The question is which of 13 crystals that contain gallium reaches a minimum direct gap of 1.063 eV, with a tolerance of 0.080 eV. Candidates are calculated individually with AM05 in VASP. The following values of the formation energy come from earlier calculations on the candidates.

\begin{tabular}{lr}
\hline
candidate & formation energy (eV/atom) \\
\hline
Al2Ga2InAs5 (Imm2) & -0.32 \\
AlGa4Sb5 (I-4m2) & -0.12 \\
Al3GaOs2 (C2) & -0.46 \\
Ga2CdS4 (I-4) & -0.65 \\
Ga3CuP2Te2 (P-4m2) & -0.29 \\
GaBP2 (P-4m2) & -0.20 \\
Ga2AsP (P-4m2) & -0.36 \\
AlGaInP3 (P3m1) & -0.36 \\
Na2AlGaS4 (I-4) & -1.03 \\
Al2Ga2InP5 (Imm2) & -0.41 \\
Ga3CuP2S2 (P-4m2) & -0.47 \\
Ga3CuP2Se2 (P-4m2) & -0.43 \\
Ga3Sb2P (Imm2) & -0.19 \\
\hline
\end{tabular}

The candidates are crystals that contain gallium. For such crystals that contain gallium, earlier results link a higher formation energy with a smaller minimum direct gap in most cases. The choice relies on this link.

For the first candidate, Al2Ga2InP5, the minimum direct gap comes out as 1.394 eV. The value exceeds the target, so the search moves to a higher formation energy. Al2Ga2InAs5, at -0.32 eV/atom, gives 0.677 eV. To bring the value up, Ga2AsP is calculated next, with a lower formation energy of -0.36 eV/atom. It yields 1.089 eV. With this result the target of 1.063 eV is met, and the search stops after three runs.